Looking through crystals of space group P2_1 for the right Debye temperature

The task is to pick out, from 9 crystals of space group P2_1, one with a Debye temperature of 205.9 K within 10.0 K. The candidates are calculated singly with PET-MAD-S 1.6 in UPET. The table below collects the mean nearest-neighbour distance of each candidate, taken from earlier calculations.

```
candidate	mean nearest-neighbour distance (Å)
PdRuSiGe	2.471
Pd2Bi2TeSe	2.727
Pt2PN3	1.729
W2Mo2BP	2.259
HfWO4	2.034
Pd2Sb2TeSe	2.676
LiAgGeS3	2.285
WMoO6	1.766
GePb3C2	2.391
```

We lean on earlier results for crystals of space group P2_1, in which a larger mean nearest-neighbour distance mostly goes together with a lower Debye temperature.

The first candidate is Pt2PN3, and it gives 520.9 K. Too high. Going to a larger mean nearest-neighbour distance, we tried Pd2Sb2TeSe (2.676 Å) and got 226.1 K. The value is too high, so we went for Pd2Bi2TeSe, which has a larger mean nearest-neighbour distance of 2.727 Å. It gives 195.3 K. Here is where things stand: no remaining candidate has a mean nearest-neighbour distance between 2.676 Å and 2.727 Å, which is the window the results and the search rule point to. The nearest value we found was 195.3 K, for Pd2Bi2TeSe. That closes the search.